The target is a volume per atom of 26.494 Å³, with a tolerance of 0.700 Å³, among 13 crystals that contain zinc. Each candidate is calculated separately with optB86b-vdW in VASP 6.6.1.

Here is the mean atomic mass for all candidates, which was known beforehand.

```
candidate   structure  mean atomic mass (u)
ZnSnN2          P-6m2                  53.0
Zn2AlAgSe4      I-42m                  72.7
Zn2AlAgS4       I-42m                  49.2
SrZn2Si2        P-3m1                  54.9
ZnSiN2          P-6m2                  30.4
ZnO          wurtzite                  40.7
ZnSnTe2           R3m                 109.8
Zn2Ge3           C2/m                  69.7
ZnPbSe2          P3m1                 107.6
Zn2CdS3          Imm2                  56.6
ZnCu        CsCl type                  64.5
ZnTe           P6_422                  96.5
ZnTe        rock salt                  96.5
```

The choice follows a trend seen in earlier results for crystals that contain zinc: those with a higher mean atomic mass mostly have a larger volume per atom as well.

I started with ZnSnN2 and got a volume per atom of 15.042 Å³. The result is below the target, so I moved to a crystal with a higher mean atomic mass, namely ZnTe (P6_422) at 96.5 u. It gives 26.012 Å³. That matches the target within the tolerance, so the search stops with this crystal.